## Maximum zone-centre phonon frequency without LO shift of ZnCdSeS (Pmm2) as a function of biaxial strain in the (100) plane

The biaxial strain in the (100) plane at which the maximum zone-centre phonon frequency without LO shift of ZnCdSeS (Pmm2) reaches 243.36 cm⁻¹, within 0.60 cm⁻¹, is sought by calculations with MACE-MPA-0 in MACE. Runs are restricted to 0, +0.75, +1.5 and +2.25 %.

The search is started at 0 %, where 251.24 cm⁻¹ is obtained.
The first run was made at one end of the available settings, and its value was too high. Only settings on one side remain, so +0.75 % was run next. It gave 248.18 cm⁻¹.
By linear estimate, the target should be reached at about +1.93 %. The next run is therefore made at +2.25 %, which gives 241.83 cm⁻¹.
The target is enclosed by the runs at +0.75 % and +2.25 %, so +1.5 % is calculated next and gives 245.02 cm⁻¹.
No setting gives a result within the tolerance. The target of 243.36 cm⁻¹ lies between the results for the neighbouring settings +1.5 % and +2.25 %, but neither is close enough. The closest is +2.25 %, with 241.83 cm⁻¹. A straight line between the two results reaches 243.36 cm⁻¹ at about +1.89 %.

The table below lists every run described above, in the order performed.

\begin{tabular}{lr}
\hline
strain (\%) & max. phonon at Γ, no LO shift (cm⁻¹) \\
\hline
0 & 251.24 \\
0.75 & 248.18 \\
2.25 & 241.83 \\
1.5 & 245.02 \\
\hline
\end{tabular}